For Ag2O (CdI2 type), the volume per atom is to be brought to 14.11 Å³, within 0.01 Å³, by choice of strain along [11-20] under uniaxial stress. Each run is a calculation with PBE+D4 in the unnamed code. Admissible settings: -2, -1, 0, +1 and +2 %. No intermediate values can be computed.

The first run, at 0 %, gives 14.07 Å³.

The last result is too low, and stretching a crystal usually gives it more volume. Accordingly, +1 % is tried next. It yields 14.11 Å³. The tolerance is met, so no further run is needed.